Among 12 crystals that contain niobium, one with a maximum zone-centre phonon frequency without LO shift of 698.9 cm⁻¹ within 20.0 cm⁻¹ is sought. Candidates are calculated one after another using PET-MAD-S 1.6 in UPET 0.3.1. The table below lists the bulk modulus of each candidate, taken from earlier calculations.

| candidate | bulk modulus (GPa) |
|---|---|
| NbMo (Cmme) | 146.77 |
| NbMoAs2 (P2_1/m) | 141.73 |
| NbMo3 (Immm) | 170.05 |
| TiNbAl6 (C2/m) | 109.81 |
| TiNbCN (P3m1) | 250.64 |
| Nb2Mo3N5 (P-6m2) | 254.94 |
| NbWSiC (P3m1) | 240.99 |
| Zr2Nb3N5 (R-3m) | 232.45 |
| NbWMo2 (Cmm2) | 178.59 |
| TaNb3Bi2As2 (Cm) | 133.65 |
| HfNbW2Mo2 (Imm2) | 192.54 |
| TiTaNbN3 (Pmm2) | 271.39 |

The choice of candidates rests on a trend seen in earlier results for crystals that contain niobium, where a higher bulk modulus mostly comes with a higher maximum zone-centre phonon frequency without LO shift. The initial calculation, for TiNbAl6, yields 348.5 cm⁻¹. The value lies below the target. The search therefore moves to HfNbW2Mo2, with a higher bulk modulus of 192.54 GPa, and obtains 318.9 cm⁻¹. The calculation for HfNbW2Mo2 contradicts the rule of thumb, moving the result away from the target. Other factors besides the bulk modulus play a role, and the search continues. Since the result is too low, TiTaNbN3 is chosen next for its higher bulk modulus (271.39 GPa). Its calculation yields 712.1 cm⁻¹. With its result inside the tolerance, this crystal is the one sought, and no further candidates are examined.